This search aims to find the pressure at which Os (hcp) attains a mean nearest-neighbour distance of 2.665 Å, to within 0.001 Å, using PBEsol calculations in VASP. Because the runs could be performed only at 0, 2.5, 5 and 7.5 GPa, the search for the wanted value is restricted to these settings.

The first run, at 0 GPa, gives 2.670 Å. The value so far was too high. Because pressure usually brings the atoms closer together, the next run used 2.5 GPa, which gave 2.665 Å. This meets the target of 2.665 Å within the tolerance, and the search stops.